It was to be found which of 14 point defects in crystals that contain selenium reaches a defect formation energy of 4.7 eV, within 0.3 eV. For this, the candidates were calculated one at a time with PBE+D3(BJ), using GPAW. For each candidate the maximum shift of a host atom was known beforehand from earlier calculations, as shown in the following table.

| candidate | crystal structure | defect | max. shift of a host atom (Å) |
|---|---|---|---|
| TaMo3Se8 | P-6m2 | Se-on-Mo antisite (site 2 of 2), cell of 36 atoms | 0.20 |
| MoSeS | Cm | S vacancy (site 1 of 3), cell of 26 atoms | 0.07 |
| W2Mo2Se3S5 | Pm | Mo-on-W antisite (next to 4 S and 2 Se), cell of 24 atoms | 0.01 |
| Hf2Se3S | P-3m1 | Hf vacancy (next to 3 S and 3 Se), cell of 35 atoms | 1.93 |
| WSeS | P-3m1 | W vacancy (next to 6 S), cell of 35 atoms | 0.31 |
| ZrHf2Se6 | P-3m1 | Zr vacancy, cell of 35 atoms | 0.11 |
| Ga4TeSeS2 | P3m1 | Te-on-Ga antisite (site 4 of 4), cell of 32 atoms | 0.36 |
| Al2SeS | P-6m2 | Al-on-S antisite, cell of 32 atoms | 0.42 |
| Mo4Te2Se3S3 | Pm | Se vacancy (site 2 of 3), cell of 23 atoms | 0.07 |
| SnSeS | P3m1 | Se vacancy, +0.8% biaxial strain in the (0001) plane, cell of 26 atoms | 0.22 |
| WMoSe2S2 | P3m1 | W-on-Mo antisite, cell of 24 atoms | 0.01 |
| WMoTeSe3 | P3m1 | Se vacancy (site 2 of 3), cell of 23 atoms | 0.09 |
| Ga2TeSe | P3m1 | Te vacancy (site 2 of 2), cell of 31 atoms | 0.29 |
| WMoSe3S | P3m1 | W-on-Mo antisite, cell of 24 atoms | 0.01 |

Among point defects in crystals that contain selenium, earlier results indicate that the defect formation energy is mostly higher where the maximum shift of a host atom is larger. This served as a guide in the search.

First, the Se vacancy in Mo4Te2Se3S3 was calculated, with a result of 3.1 eV. Too low, so the search moved to a larger maximum shift of a host atom, choosing the Al-on-S antisite in Al2SeS at 0.42 Å. It gave 4.8 eV. This agrees with the target of 4.7 eV within the tolerance, and the search was concluded with this crystal. In total, two runs were made.